## Candidates among crystals that contain bismuth for a wanted density

The question was which of these 9 crystals that contain bismuth has a density of 3.4 g/cm³, give or take 0.1 g/cm³. I ran the candidates one by one with r2SCAN+D3(BJ) in VASP.

Here are the candidates with their known mean atomic masses:

| candidate | structure | mean atomic mass (u) |
|---|---|---|
| Bi2Te2O | C2/m | 137.83 |
| Na2La2BiCl5 | I4/mmm | 71.00 |
| BiSb5Te7Se2 | Cm | 124.59 |
| Bi4S4ICl3 | Pm | 99.78 |
| GeSnBi4Te8 | Cm | 146.29 |
| Bi3SbTe4Se2 | Pm | 141.70 |
| Bi2Sb4Te3Se6 | C2/m | 117.44 |
| SiGeBi2Cl2 | Pmm2 | 98.26 |
| Bi6Te7Se2 | C2/m | 153.67 |

Among crystals that contain bismuth, a higher mean atomic mass mostly goes with a higher density. That guides the choice here.

1. Bi6Te7Se2 came first, with a result of 7.5 g/cm³.
2. That is too high, so I picked a crystal with a lower mean atomic mass: Na2La2BiCl5, at 71.00 u. It gave 3.4 g/cm³.

This one fits, so I stopped here.